Target minimum direct gap among crystals of space group Amm2

Sought is a crystal among 12 crystals of space group Amm2 whose minimum direct gap is 1.001 eV (within 0.100 eV). Candidates are calculated one after the other with PBEsol, using VASP 6.6.1.

Values of mean nearest-neighbour distance, known for each candidate from previous calculations, are summarised in the following table.

| candidate | mean nearest-neighbour distance (Å) |
|---|---|
| TiSnPb2O6 | 2.04 |
| SrCdS2O8 | 1.64 |
| Zn3HgSe2S2 | 2.39 |
| KZr2AlO6 | 1.96 |
| MgGeO2 | 1.98 |
| KLuHf2Se6 | 2.68 |
| KSn2BiO6 | 2.13 |
| Zr2HfTiSe8 | 2.55 |
| TaBiSb2O10 | 1.92 |
| Ba3SrHf2O8 | 2.21 |
| Zr2HfTiO8 | 2.01 |
| Zr2HfTiS8 | 2.42 |

The candidates were chosen with the help of a trend seen in earlier results for crystals of space group Amm2: where the mean nearest-neighbour distance is larger, the minimum direct gap is mostly smaller.

For Zr2HfTiSe8, the first candidate, a minimum direct gap of 0.522 eV is calculated. Since the value is too low, a smaller mean nearest-neighbour distance is looked for. Zr2HfTiS8 (2.42 Å) is chosen and gives 1.064 eV. This crystal is therefore the one that was sought, and the search ends after two runs.